The task is to find, among 9 crystals that contain boron, one with a Debye temperature of 1197.0 K, within 30.0 K. Candidates are calculated one after another with PET-OMat-S in UPET. The table below gives the mean nearest-neighbour distance for each candidate, taken from earlier calculations.

| candidate | mean nearest-neighbour distance (Å) |
|---|---|
| InBPN (R3m) | 1.820 |
| In4BSb5 (Cm) | 2.646 |
| B6PN5 (R3) | 1.616 |
| YSc4B2N7 (Cm) | 1.874 |
| MnRhB2P2 (Pm) | 2.087 |
| MnFeB8 (C2/m) | 1.774 |
| CoRuB (Fmmm) | 2.229 |
| WB2 (P6/mmm) | 1.979 |
| Rh2B (Pnnm) | 2.100 |

Among crystals that contain boron, a larger mean nearest-neighbour distance has mostly gone with a lower Debye temperature in earlier results. This guides which candidate to try next.

We start with B6PN5, which gives 1613.6 K.

Since the result is above the target, the next candidate should have a larger mean nearest-neighbour distance. We choose YSc4B2N7 (1.874 Å), which gives 594.5 K.

From a straight line through the two most recent results, the target corresponds to a mean nearest-neighbour distance of about 1.721 Å. The closest remaining crystal is MnFeB8 (1.774 Å), with a result of 1176.0 K.

With this result inside the tolerance, the search stops here, after three runs.